**Finding the pressure that gives TiAg (P4/nmm) a target lattice parameter c**

Using PET-OMat-S in UPET, I searched for the pressure that gives TiAg (P4/nmm) a lattice parameter c of 8.1124 Å, within 0.0070 Å. I could only run the calculations at 0, 1.5, 3 and 6 GPa.

At 3 GPa, the first result is 8.0836 Å. The last result was too low. Since pressure usually shortens the lattice parameters, the target lies toward 1.5 GPa, and that run gave 8.1140 Å. The target is met at 1.5 GPa, with 8.1140 Å, after two runs.